**Selecting a crystal from crystals that contain arsenic by its band gap**

Among 9 crystals that contain arsenic, a crystal with a band gap of 1.234 eV is sought, with a tolerance of 0.050 eV. Each candidate is calculated in turn, using r2SCAN in VASP. Structural relaxation preceded these calculations and was done with PBEsol.

The following table lists the mean atomic mass, which is known for every candidate.

| candidate | structure | mean atomic mass (u) |
|---|---|---|
| GaB3SbAs3 | Ima2 | 56.08 |
| BaSrIn2As2 | Pm | 100.74 |
| Ag3AsS3 | R3c | 70.67 |
| BaCdAsF | P4/nmm | 85.92 |
| Al2AsP | F-43m | 39.96 |
| NbAs2 | I4/mmm | 80.92 |
| Ga2In2Sb3As | Pm | 101.16 |
| Ta3AsP2 | Cm | 113.29 |
| Ga4InSb3As2 | R3m | 90.88 |

Earlier results for crystals that contain arsenic point to a relation between mean atomic mass and band gap. A higher mean atomic mass mostly comes with a smaller band gap. The search is guided by this relation.

The first calculation is for Ga4InSb3As2. It yields a band gap of 0.000 eV. Since the result is too low, GaB3SbAs3 is chosen next for its lower mean atomic mass of 56.08 u. It yields 0.458 eV. A result that is too low calls for a lower mean atomic mass. The candidate Al2AsP has 39.96 u. It yields 1.756 eV. The three runs did not yield a crystal that meets the target of 1.234 eV. On the basis of the results and the search rule, such a crystal would have a mean atomic mass between 39.96 u and 56.08 u. There is no remaining candidate in that range. The closest value obtained was 1.756 eV, for Al2AsP.